# Search over biaxial strain in the (001) plane for a chosen density of LiCr2InF8 (I422)

A density of 4.37 g/cm³, within 0.02 g/cm³, is targeted for LiCr2InF8 (I422) by varying the biaxial strain in the (001) plane. All runs were made in VASP 6.6.1 with PBE. The available settings are limited to -2.4, -1.2, 0, +1.2 and +2.4 %.

A first calculation was made at +2.4 %, giving 4.14 g/cm³. The value so far is too low. Since stretching a crystal usually lowers its density, the next run uses +1.2 %, which gives 4.22 g/cm³. From a straight line through the two most recent results, the target should be met near -1.1 %. The run was made at -1.2 %, the nearest possible setting, giving 4.37 g/cm³. That lies within the tolerance, and no further runs were needed.